## Searching crystals that contain aluminium for a target formation energy

The formation energy should be −1.064 eV/atom, within 0.090 eV/atom. Candidates: 15 crystals that contain aluminium, calculated in turn with SevenNet-0 in SevenNet. The table lists the volume per atom of each candidate, taken from earlier calculations.

| candidate | structure | volume per atom (Å³) |
|---|---|---|
| Y2TiAlO6 | P4/mmm | 11.09 |
| TaNb2Al7Ni2 | Cm | 15.28 |
| Al4CuRu | P4/nmm | 16.79 |
| MgAl3GaCdO8 | R3m | 10.56 |
| TiTaNbAl9 | Cm | 15.99 |
| Sc3Al5N8 | Pm | 12.03 |
| Al5SbP2N2 | R3m | 17.37 |
| Al6Co2Ni | P-3m1 | 14.93 |
| Al2Ga5Sb4As3 | R3m | 27.26 |
| Al8SbP7 | Cm | 21.67 |
| AlGaCu2O4 | P2/m | 10.79 |
| AlRuBi2O6 | R3 | 12.19 |
| MnAlInCu | P4mm | 15.15 |
| Al2CoRh | P4/mmm | 12.67 |
| Ti2AlBiO6 | R3 | 11.34 |

For crystals that contain aluminium, earlier results link volume per atom and formation energy: where the volume per atom is larger, the formation energy is mostly higher as well. This sets the order of the search. Run 1, TiTaNbAl9: −0.380 eV/atom. Too high, so a crystal with a smaller volume per atom is next: Al2CoRh (volume per atom 12.67 Å³). It gives −0.863 eV/atom. Linear estimate: target near volume per atom 11.29 Å³. Ti2AlBiO6, at 11.34 Å³, is closest among those left and gives −2.422 eV/atom. A linear estimate puts the target at a volume per atom of about 12.50 Å³. AlRuBi2O6 comes nearest with 12.19 Å³ and yields −1.499 eV/atom. After four runs, no crystal was found. The search rule and the results point to a volume per atom from 12.19 Å³ to 12.67 Å³. No remaining candidate lies in that window. Closest so far: Al2CoRh, with −0.863 eV/atom.